Finding the share of Cd replaced by Zn that gives CdO (rock salt) a target bulk modulus

I wanted to find the share of Cd replaced by Zn at which CdO (rock salt) has a bulk modulus of 148 GPa, give or take 2 GPa, and used r2SCAN in the unnamed plane-wave code to get there. My runs are limited to 0, 25, 50, 75 and 100 %, with nothing in between.

I started at 100 % and got 193 GPa. With the first run placed at one end of the range of settings and its result too high, all remaining candidates lie on a single side. Among them, 50 % comes next, and it gives 165 GPa. From a linear estimate on the last two runs, the target should be at about 20 %. I went with 25 %, the nearest option, and it gives 156 GPa. Fitting a straight line to the last two points puts the target near 3 %, so I ran the closest available setting, 0 %, and got 149 GPa. That falls inside the tolerance, and the search took four runs in total.